### Setting the lattice parameter a of RuO2 (rutile) with the pressure: a worked example

Our task concerns RuO2 (rutile). We look for the pressure at which its lattice parameter a is 4.449 Å, within 0.001 Å. The calculations use PBEsol and run in Quantum ESPRESSO. Keep in mind that only a few settings are available. They are 0, 1.5, 3 and 4.5 GPa.

Our starting point is 4.5 GPa. There the calculation gives 4.439 Å.
The current value is too low. Here the physics helps, since pressure usually shortens the lattice parameters. The next setting is therefore 1.5 GPa. It gives 4.458 Å.
From the last two runs, a linear estimate gives about 2.9 GPa. The nearest available setting is 3 GPa. It yields 4.449 Å.
That is what we wanted. The target of 4.449 Å is reached within the tolerance, and the search ends after three runs.

Every run we made so far appears in the table below. The runs are listed from first to last.

```
pressure (GPa)  a (Å)
4.5             4.439
1.5             4.458
3               4.449
```